The task is to find, among 14 crystals of space group Pm-3m, a crystal whose transverse speed of sound is 3.594 km/s to within 0.070 km/s. I run PET-OMat-S calculations in UPET for one candidate after another.

The following list shows the mean atomic mass of all candidates, which is available before the search begins.

| candidate | mean atomic mass (u) |
|---|---|
| Sc4AsP3 | 43.5 |
| TiTa3P4 | 89.3 |
| Ca3TaO4 | 45.6 |
| Ni3AgN | 59.6 |
| As | 74.9 |
| Mg3PCl3 | 30.0 |
| LiCo3C | 39.1 |
| Ta3NbC4 | 85.5 |
| Al4AsP3 | 34.5 |
| Co3RuSi8 | 41.9 |
| La3InB | 108.5 |
| Sc4As3P | 54.4 |
| Al8Pt3Ru5 | 81.7 |
| Zr3NbC4 | 51.8 |

Within crystals of space group Pm-3m, the earlier data show that a higher mean atomic mass usually means a lower transverse speed of sound. This guides which crystal I look at next.

For Ni3AgN, the first crystal I calculate, the result is 2.668 km/s.

Since the value is too low, I choose a crystal with a lower mean atomic mass, namely Mg3PCl3 at 30.0 u. Its result is 3.844 km/s.

From the last two results, a straight line suggests a mean atomic mass near 36.3 u. I take Al4AsP3, the nearest of those left at 34.5 u, and obtain 3.712 km/s.

To bring the value down, I go to a crystal with a higher mean atomic mass: LiCo3C (39.1 u). It gives 3.631 km/s.

So this is the crystal the search was after, and I stop here.